# Finding the strain along [11-20] under uniaxial stress that gives AlGaIn2O6 (R3) a chosen band gap

Using r2SCAN in VASP, we look for the strain along [11-20] under uniaxial stress that brings the band gap of AlGaIn2O6 (R3) to 2.670 eV, within 0.010 eV. The structures come from an earlier relaxation with PBEsol. We treat the settings as a discrete list: -3, -1.5, 0, +1.5 and +3 %. A run at any value outside this list is not possible.

At 0 %, our first run yields 2.832 eV. That is too high, and one run does not show which way to go, so we try -3 %. It gives 2.868 eV. The value drifts the wrong way, so we switch to the other side with +1.5 % and obtain 2.759 eV. The last step goes the right way but not far enough, so we move on to +3 %. It gives 2.674 eV. We are now within the tolerance, so no further run is needed. The search takes four runs in total.